The question is which of 12 crystals of space group P4/nmm reaches an effective electron mass of 0.12 mₑ to within 0.01 mₑ. Candidates are calculated one after another with LDA in VASP.

For each candidate, the band gap is already available from previous calculations, as follows.

| candidate | band gap (eV) |
|---|---|
| BaAuTeF | 0.571 |
| BaHI | 2.210 |
| BaLiTeF | 2.496 |
| CuBiSO | 0.551 |
| MgCdO2 | 0.788 |
| KTlTeCl6 | 2.129 |
| KMgSb | 1.259 |
| LiBeAs | 0.923 |
| NaCuS | 0.450 |
| KNaTe | 2.019 |
| KCuTe | 0.630 |
| CaClF | 5.334 |

Earlier results for crystals of space group P4/nmm show that those with a larger band gap mostly have a larger effective electron mass. This guides the choice of candidates. Candidate 1: CuBiSO. Result: 0.24 mₑ. Above target. Next: NaCuS, smaller band gap (0.450 eV). Result: 0.12 mₑ. The value 0.12 mₑ for NaCuS satisfies the target of 0.12 mₑ, which ends the search after two runs.